**Search over pressure for a target lattice parameter a in C4S3Cl4 (P-1)**

Calculations with HSE06+D3 in VASP 6.6.1 are used to find the pressure at which the lattice parameter a of C4S3Cl4 (P-1) equals 7.185 Å to within 0.030 Å. Calculations are restricted to the settings 0, 1, 2 and 3 GPa.

The initial calculation is made at 0 GPa and returns 7.868 Å.

The result so far is too high, and pressure usually shortens the lattice parameters. On that basis the search continues with 1 GPa, which returns 7.522 Å.

A straight line through the last two runs reaches the target at about 2.0 GPa. The nearest available setting, 2 GPa, gives 7.329 Å.

By a linear estimate the target lies at about 2.7 GPa. The nearest setting, 3 GPa, is run next and gives 7.188 Å.

This agrees with the target within tolerance, which ends the search.